### Uniaxial strain along z needed for a given volume per atom in K (bcc)

For K (bcc), the aim is to locate the uniaxial strain along z at which the volume per atom equals 70.41 Å³ within 0.07 Å³. The runs below were done with PBEsol in the unnamed plane-wave code. Calculations for this entry are available only at -3, -2.5, -2, -1.5, -1, -0.5, 0, +0.5, +1, +1.5, +2, +2.5 and +3 %.

The search begins at 0 %, where the result is 70.90 Å³. So far the result is too high. It is known that stretching a crystal usually gives it more volume, so −3 % is the natural next step, and it gives 68.77 Å³. A straight line through the last two runs reaches the target at about −0.69 %. The nearest available setting is −0.5 %, which gives 70.54 Å³. Since the target falls between the values found at −3 % and at −0.5 %, −1.5 % is tried next. It gives 69.83 Å³. The results at −1.5 % and −0.5 % enclose the target. The run at −1 %, which lies between them, comes out at 70.19 Å³. No available setting reaches the target of 70.41 Å³ within the tolerance. It falls between the results of the neighbours −1 % and −0.5 %, of which −0.5 %, with 70.54 Å³, is the closer. Joining the two results with a straight line puts the target at approximately −0.69 %.

Below, the same runs are set out one per row, following the order in which they were made.

```json
[
  {"strain (%)": 0, "volume per atom (Å³)": 70.90},
  {"strain (%)": -3, "volume per atom (Å³)": 68.77},
  {"strain (%)": -0.5, "volume per atom (Å³)": 70.54},
  {"strain (%)": -1.5, "volume per atom (Å³)": 69.83},
  {"strain (%)": -1, "volume per atom (Å³)": 70.19}
]
```